The target is a lattice thermal conductivity at 300 K of 91.8 W/(m K) for BeTe (zinc blende), with a tolerance of 0.4 W/(m K). The pressure is varied, and each setting is calculated with PBEsol in GPAW. Only the values 0, 0.5, 1, 1.5 and 2 GPa can be sampled in the calculations.

At 0 GPa, the first run gives 85.4 W/(m K). Run one used the outermost setting, and the value came out too low. The remaining settings are all on one side. The search moved to 1 GPa. This run gave 90.0 W/(m K). A linear estimate from the last two runs puts the target near 1.39 GPa. The closest setting is 1.5 GPa. It gives 92.0 W/(m K). The result is within the tolerance, so the search stops. In total we made three runs.